The target was a density of 7.08 g/cm³ for GeSnPbC (P-4m2), within 0.01 g/cm³, reached by varying the biaxial strain in the (001) plane. The calculations used PBE in VASP. Runs were possible only at -2.4, -1.6, -0.8 and 0 %.

At 0 %, the first run gave 7.04 g/cm³. The last value came out too low. As stretching a crystal usually lowers its density, the appropriate side was clear, and −1.6 % produced 7.13 g/cm³. From a straight line through the last two points, the target lay at about −0.71 %. A run at the nearest available setting, −0.8 %, returned 7.08 g/cm³. That met the target of 7.08 g/cm³ within the tolerance, which closed the search.